Choice of the biaxial strain in the (001) plane for a given density of NbCr2MoN2 (P4mm)

The aim is to find the biaxial strain in the (001) plane at which NbCr2MoN2 (P4mm) has a density of 8.377 g/cm³, to within 0.009 g/cm³. Calculations use r2SCAN in VASP 6.6.1. The available settings are -1.5, -1, -0.5 and 0 %. No other settings can be run.

A first calculation at 0 % yields 8.199 g/cm³. The current result is too low. It is known that stretching a crystal usually lowers its density. This points to -1 %, which gives 8.320 g/cm³.

Drawing a straight line through the last two results gives about -1.47 %. At -1.5 %, the nearest setting, the result is 8.380 g/cm³. The result meets the target of 8.377 g/cm³ within the tolerance. The search ends after three runs.

Table of all runs, in the order carried out:

```
strain (%)  density (g/cm³)
0                     8.199
-1                    8.320
-1.5                  8.380
```